So, for NbN (NiAs type), we're looking for the biaxial strain in the (0001) plane where the maximum zone-centre phonon frequency without LO shift comes out at 624.77 cm⁻¹, within 1.00 cm⁻¹. Each run is a PBE calculation in CP2K. The runs available to us cover -0.8, 0, +0.8 and +1.6 %, and nothing in between.

We start at 0 % and get 641.99 cm⁻¹. That's too high, and from one run we can't tell which way to move, so the next run is at +0.8 %. It gives 633.07 cm⁻¹. A straight line through the last two runs hits the target at about +1.54 %. The nearest available setting is +1.6 %, and there we get 625.34 cm⁻¹. Close enough to 624.77 cm⁻¹, and the search ends after three runs.

To keep track, the table below lists every run in the order we made them.

```
strain (%)	max. phonon at Γ, no LO shift (cm⁻¹)
0	641.99
0.8	633.07
1.6	625.34
```